I was looking for one among 13 crystals of space group Immm that contain oxygen with a density of 7.67 g/cm³, to within 0.10 g/cm³. Each candidate was calculated in turn in UPET using PET-OMat-S. For every candidate the mean atomic mass was already available, as listed below.

```
candidate	mean atomic mass (u)
Sr2CuO3	47.80
MoSn3O8	48.34
Ir3WO8	74.04
Sr2FeO3	46.51
TiV3O8	27.39
Ti3VO8	26.88
Sr3Ni2O5	46.02
Ca2CuO3	31.95
Ba2CuO3	64.37
Zr2HfO6	50.77
Si3SnO8	27.58
Ti3NbO8	30.37
NbV2SnO8	36.79
```

Earlier results for crystals of space group Immm that contain oxygen showed that those with a higher mean atomic mass mostly had a higher density, so I used that to guide the choice. The search began with Ti3VO8, for which I got 4.20 g/cm³. Too low, so I moved to a higher mean atomic mass and tried Zr2HfO6, whose mean atomic mass is 50.77 u. The result was 7.62 g/cm³. That was within the tolerance of the target, so this crystal was the one I was looking for.